For Fe2CoRh (Cmmm), which biaxial strain in the (100) plane gives a density of 9.38 g/cm³ within 0.01 g/cm³? Calculations with PBEsol in VASP decide. Only the settings 0, +0.5, +1 and +1.5 % are available for calculation.

First run, at 0 %: 9.49 g/cm³. Result so far: too high. Known relation: stretching a crystal usually lowers its density. Next setting accordingly: +0.5 %. Value: 9.45 g/cm³. By a straight line through the last two points, the target lies at about +1.37 %. Next run at +1.5 %, the nearest possible setting, gives 9.38 g/cm³. That meets the target of 9.38 g/cm³ within the tolerance, so no further run is needed.